The question is at which pressure the density of VMnO3 (R-3) reaches 4.98 g/cm³, within 0.01 g/cm³. Calculations with PBE in SIESTA answer it. Runs are available only at the following settings: 0, 1.5, 3 and 6 GPa.

Run one is at 6 GPa. It gives 5.09 g/cm³.

It is known that pressure raises the density. The value reached so far is too high. The next run therefore uses 3 GPa. Its result is 5.00 g/cm³.

More of the same change is needed. At 1.5 GPa the value is 4.95 g/cm³.

The results for 1.5 GPa and 3 GPa straddle 4.98 g/cm³. The two settings are neighbours, so no setting lies between them. Neither result is close enough. The closest setting is 3 GPa, with a value of 5.00 g/cm³. The target would be reached at about 2.4 GPa on a straight line.